## Finding the pressure at which TaNb2VN4 (Pmm2) reaches a set volume per atom

Aim: find the pressure at which the volume per atom of TaNb2VN4 (Pmm2) reaches 10.304 Å³, within 0.010 Å³. Calculations with LAK in VASP answer this. Runs are possible only at 0, 3, 6 and 9 GPa.

Start at 0 GPa. The run gives 10.586 Å³. The value is too high. We know that pressure lowers the volume per atom. So we move to 6 GPa. The result is 10.394 Å³. The last two runs define a straight line. It meets the target near 8.8 GPa. The closest setting is 9 GPa, which gives 10.304 Å³. This is within the tolerance. The search ends.